Question: which thickness of a film with (010) faces brings the electron affinity of ZnCdHgTe3 (Imm2) to 3.745 eV, within 0.030 eV? Method: PBE in CP2K. Only 4.6, 6.9, 9.2 and 11.4 Å can be used as settings.

The search starts at 11.4 Å. The result there is 3.978 eV. The first run sat at the edge of the available settings. It came out too high. Settings on only one side are left to try. The run with 9.2 Å gives 3.850 eV. The direction was right, the distance too short. A run at 4.6 Å gives 3.361 eV. The target lies between the results at 4.6 Å and 9.2 Å. The next run is at 6.9 Å, between the two. It gives 3.737 eV. That is within the allowed distance from 3.745 eV. The search is complete.